Goal: find which of 10 crystals that contain silicon has a maximum zone-centre phonon frequency without LO shift of 278 cm⁻¹, within 20 cm⁻¹. We calculate the maximum zone-centre phonon frequency without LO shift one candidate at a time with PBEsol in GPAW 26.7.0. The candidates with their known mean atomic mass:

```
candidate     structure  mean atomic mass (u)
Si7Ge             I-42m                    34
Si3PbC4            Pmm2                    42
SiC                P3m1                    20
SrSi2            P6/mmm                    48
Si5Ge3             Cmm2                    45
TaWSi2Ge2        P4/mmm                    94
MoSi2            P6_222                    51
Si2Ge              Imm2                    43
HfCoSi     half-Heusler                    89
Lu2Si2O7          Fd-3m                    47
```

Among crystals that contain silicon, a higher mean atomic mass mostly goes with a lower maximum zone-centre phonon frequency without LO shift in earlier results. We use that to guide the choice.

1. Si2Ge goes first and gives 481 cm⁻¹.
2. The last result is above the target, so the search moves to a higher mean atomic mass. MoSi2, with 51 u, gives 416 cm⁻¹.
3. Since the value exceeds the target, the next candidate is HfCoSi, whose mean atomic mass is higher at 89 u. Its result is 269 cm⁻¹.

That settles it: this is the crystal we were looking for.